At which strain along [001] under uniaxial stress does the volume per atom of ScAlO3 (Pnma) reach 9.147 Å³, within 0.010 Å³? Calculations with PBEsol in VASP 6.6.1 answer this. We are restricted to the settings -3, -1.5, 0, +1.5 and +3 %, since these are the only ones for which calculations can be run.

The first run, at +1.5 %, gives 9.343 Å³.

It helps here to recall that stretching a crystal usually gives it more volume. The value obtained so far is too high, so the next run uses -1.5 %, on the side this indicates, and yields 9.214 Å³.

A straight line through the last two points meets the target at about -3.1 %. The nearest available setting, -3 %, yields 9.154 Å³.

With this result inside the tolerance, the search is complete. It took three runs.